Reaching a set strain normal to the plane in TiSi (Cmmm) by changing the biaxial strain in the (010) plane

Target: a strain normal to the plane of 1.14 % for TiSi (Cmmm), with a tolerance of 0.20 %. We vary the biaxial strain in the (010) plane and calculate each case with PBE in CP2K. Only -1.6, -0.8, +0.8 and +1.6 % are possible settings for a run here.

Run one, at −1.6 %: 2.37 %. So far the result is too high. The physics helps here: a crystal that is stretched in a plane usually gets thinner across it. Following that, we run +0.8 % and obtain −1.19 %.

Fit a straight line to the last two results and the target lands at roughly −0.77 %. At −0.8 %, the nearest setting, we get 1.21 %. That is within the tolerance, so the search stops here.